Which of these 12 crystals that contain sodium comes to a band gap of 4.36 eV within 0.10 eV? Candidates are taken one at a time, with HSE06 calculations in VASP 6.6.1.

Values of volume per atom already calculated for the candidates:

```
candidate                  volume per atom (Å³)
NaGaS2 (I-42d)                            23.07
NaAlTe2 (I-42d)                           34.00
Na2AlGaTe4 (Pc)                           34.12
Na2InH4IO4 (P4/nmm)                       14.79
Na4P3C4N (Amm2)                           22.20
NaAsSe2 (R3m)                             23.14
NaTaO3 (cubic perovskite)                 12.24
Na2InH4ClO4 (P4/nmm)                      13.45
Na4InBH8Cl2O8 (P-4m2)                     11.91
NaScS2 (R-3m)                             20.14
Na2InH4BrO4 (P4/nmm)                      13.90
Na2AlBSe4 (I-4)                           22.98
```

As a guide: in earlier results for crystals that contain sodium, a larger volume per atom usually came with a smaller band gap. Starting with Na4InBH8Cl2O8: 5.47 eV. As the result is above the target, the next candidate should have a larger volume per atom. NaScS2, at 20.14 Å³, comes out at 2.75 eV. Linear estimate from the last two results: a volume per atom of about 15.27 Å³. The closest remaining candidate is Na2InH4IO4, at 14.79 Å³, which gives 4.42 eV. That is the one. Three runs in all.